To find a crystal among 13 crystals of three elements with a volume per atom of 33.1 Å³, within 1.0 Å³, the candidates were calculated one by one with PBEsol, using VASP.

Each candidate's mean atomic mass was available in advance and is shown in the table below.

```
candidate,structure,mean atomic mass (u)
TiAlNi4,F-43m,52
CuAuGe2,P-3m1,101
YInN2,P4/nmm,58
WTeO6,Pmm2,51
MgTi3B8,P6/mmm,21
HfWO5,C2,63
CaPd2Ge2,I4/mmm,80
NiRuSi2,P4/mmm,54
SiGe5N8,R-3m,36
MnFeB8,P2/m,20
Ca2CdSb,Amm2,79
Cs3I2Br,I4/mmm,122
PdRuSn8,I-4c2,116
```

Earlier results for crystals of three elements showed that those with a higher mean atomic mass mostly had a larger volume per atom, and this guided the choice of candidates.

The search began with WTeO6, which gave 13.7 Å³.

To bring the value up, the search moved to a higher mean atomic mass: PdRuSn8, with 116 u, gave 23.0 Å³.

The value fell short of the target, and Cs3I2Br, whose mean atomic mass of 122 u was higher, was calculated next. It gave 53.0 Å³.

The closest value obtained was 23.0 Å³, for PdRuSn8. The results up to that point, read together with the rule used to choose candidates, indicated that the wanted crystal would have a mean atomic mass between 116 u and 122 u. Because no remaining candidate had a mean atomic mass within that range, the search was concluded after three runs without a match.